**Search among crystals of space group I4/mmm for a given bulk modulus**

Among 11 crystals of space group I4/mmm, one with a bulk modulus of 282 GPa, within 8 GPa, is to be found. Candidates are calculated one at a time with PBEsol in the unnamed plane-wave code.

The candidates and their volume per atom, taken from earlier calculations:

| candidate | volume per atom (Å³) |
|---|---|
| Fe2Ni5Pd | 11.2 |
| Al3Ag | 16.4 |
| Ti2VC3 | 9.5 |
| Cs3KI2Cl2 | 47.2 |
| ThAl8Ni4 | 14.5 |
| LaGa2Pd2 | 19.2 |
| Nb8Au | 17.5 |
| TiIr3 | 14.2 |
| Cr2Pd5Pt | 14.1 |
| Ti3Ru2 | 14.5 |
| NiRu2Si6 | 14.2 |

Previous results for crystals of space group I4/mmm indicate that a larger volume per atom mostly comes with a lower bulk modulus. Candidates were chosen with this in mind.

Nb8Au is calculated first. Its bulk modulus comes out as 190 GPa.

Since the last value falls short of the target, a candidate with a smaller volume per atom is chosen. Fe2Ni5Pd (11.2 Å³) gives 218 GPa.

To bring the result up, Ti2VC3 is calculated next, with a smaller volume per atom of 9.5 Å³. It gives 286 GPa.

This crystal is the one sought, and the search ends.